**Finding a chosen Debye temperature among crystals of space group Pmm2**

Which of 11 crystals of space group Pmm2 has a Debye temperature of 523.7 K, within 10.0 K? The Debye temperature is calculated for one candidate at a time. The calculations use MACE-MPA-0 in MACE.

The table lists the mean atomic mass of each candidate. These values are already known.

```
candidate,mean atomic mass (u)
FeNi6Pt,75.4
Hf2Ti2CN3,63.3
Al3InSb4,85.4
MnCoPdPt,103.8
B4SbAsP2,37.7
TiNbW2C4,69.6
Ga2In2SbAs2P,84.0
BaHf2PbO6,79.8
Mn2FeCo3Ni6,57.9
ZrHf2CrN4,69.5
Ni2AgSn,86.0
```

For crystals of space group Pmm2, earlier results link two properties. When the mean atomic mass is higher, the Debye temperature is mostly lower. The search follows this trend. Start with Mn2FeCo3Ni6. The calculation gives 498.4 K. That is too low. So the next crystal should have a lower mean atomic mass. The choice is B4SbAsP2, with a mean atomic mass of 37.7 u. It gives 530.0 K. This is the crystal we were looking for.